Calculations with PBE in VASP 6.6.1 are run on 15 crystals that contain zirconium, one after the other, until one has a formation energy of −0.674 eV/atom within 0.100 eV/atom.

Earlier calculations give the mean nearest-neighbour distance for each candidate. These values are listed below.

```
candidate   structure  mean nearest-neighbour distance (Å)
BaZrO3       P6_3/mmc                                2.294
ZrGeN2           R-3m                                2.301
ZrWN2        P6_3/mmc                                2.231
ZrTiN2           C2/m                                2.173
ZrSi2Ge3         P3m1                                2.465
ZrTi3N4          R-3m                                2.156
ZrGeO4         I4_1/a                                1.855
ZrTi2Pb3O9     P4/mmm                                2.151
ZrTiCr2N4      P4/mmm                                2.088
ZrVCo2Si2      Pmn2_1                                2.393
Zr2HfPb3O9     P4/mmm                                2.256
PbZrO3           Pnma                                2.211
ZrHf2NbO8        Pmm2                                2.061
ZrTi2Mo2N5       C2/m                                2.086
ZrCr2N3          Immm                                2.091
```

For crystals that contain zirconium, a larger mean nearest-neighbour distance mostly goes with a higher formation energy. The choice of candidate follows this. First candidate: ZrCr2N3. Result: −0.862 eV/atom. The result falls short of the target. We move to ZrTi3N4, with a larger mean nearest-neighbour distance of 2.156 Å, and get −1.705 eV/atom. For ZrTi3N4, the value moved the wrong way. The mean nearest-neighbour distance is therefore not the only factor. The search goes on. To bring the value up, a crystal with a larger mean nearest-neighbour distance is chosen. This is BaZrO3 (2.294 Å), which gives −2.960 eV/atom. This goes against the rule of thumb: BaZrO3 moved the value away from the target. So the mean nearest-neighbour distance alone does not decide it. We continue. To bring the value up, a crystal with a larger mean nearest-neighbour distance is chosen. This is ZrSi2Ge3 (2.465 Å), which gives 0.183 eV/atom. The linear estimate for the mean nearest-neighbour distance is about 2.418 Å. ZrVCo2Si2 comes closest among the remaining candidates, at 2.393 Å. Result: −0.693 eV/atom. That is within the tolerance, so this crystal is the one sought. The search took five runs.